### Matching of a target maximum zone-centre phonon frequency without LO shift within a set of crystals that contain bismuth

Among 11 crystals that contain bismuth, the one with a maximum zone-centre phonon frequency without LO shift of 194.35 cm⁻¹, within 20.00 cm⁻¹, is sought. The maximum zone-centre phonon frequency without LO shift is calculated for one candidate at a time with PET-OMat-S in UPET. The table below summarizes the mean atomic mass of each candidate, which does not need to be calculated.

| candidate | mean atomic mass (u) |
|---|---|
| PtBi4 (P4/nbm) | 206.2 |
| Ge2Bi2Te3S2 (Cm) | 112.2 |
| Ca2TiMnBi4 (P-4m2) | 127.4 |
| YbBiSb (Amm2) | 167.9 |
| Li2HgBi (F-43m) | 105.9 |
| Li2NbBiO6 (R3) | 41.2 |
| AlBBiAs (R3m) | 80.4 |
| YFeBi2O6 (R3) | 65.9 |
| Sc2InBi3 (P-6m2) | 138.6 |
| Ge2Bi2Te5 (Cm) | 133.5 |
| RbBiP2Se6 (P2_1) | 83.0 |

In earlier results for crystals that contain bismuth, the mean atomic mass and the maximum zone-centre phonon frequency without LO shift mostly change in opposite directions. This relation, limited to crystals that contain bismuth, served as a guide in the search.

1. A first calculation is performed for PtBi4 and yields a maximum zone-centre phonon frequency without LO shift of 99.14 cm⁻¹.
2. This result is too low, so a crystal with a lower mean atomic mass is taken next: YbBiSb, with a mean atomic mass of 167.9 u. It gives 118.34 cm⁻¹.
3. A crystal with a lower mean atomic mass is required because the result lies below the target. Sc2InBi3, with a mean atomic mass of 138.6 u, is calculated next and gives 198.44 cm⁻¹.

This crystal is thus the one sought, and no further candidates were calculated. In total, three runs were made.